Among 11 crystals of space group Pm-3m that contain carbon, one is wanted with a shear modulus of 108.6 GPa, give or take 5.0 GPa. The shear modulus comes from PET-OMat-S calculations in UPET, run for one candidate at a time. From earlier calculations, the candidates have the following values of formation energy.

| candidate | formation energy (eV/atom) |
|---|---|
| Ta4P3C | −0.2430 |
| Re3SnC | 0.4815 |
| GaFe3C | −0.0876 |
| HgRu3C | 0.3899 |
| Ni3HgC | 0.1017 |
| Ta3NbC4 | −0.6111 |
| Fe3GeC | 0.0017 |
| Ta3MoC4 | −0.4414 |
| GaCd3C | 0.7150 |
| Ti4C3N | −1.1347 |
| Ta4PC3 | −0.3035 |

For crystals of space group Pm-3m that contain carbon, earlier results point to a simple pattern: the formation energy and the shear modulus tend to move in opposite directions. A higher formation energy mostly means a lower shear modulus, and the choice follows from that.

1. A first calculation for Ta3MoC4 yields a shear modulus of 180.9 GPa.
2. That is above the target. Next comes HgRu3C, with a higher formation energy of 0.3899 eV/atom, and it gives 111.4 GPa.

The result falls within the tolerance, so this crystal is the answer and no more candidates need checking.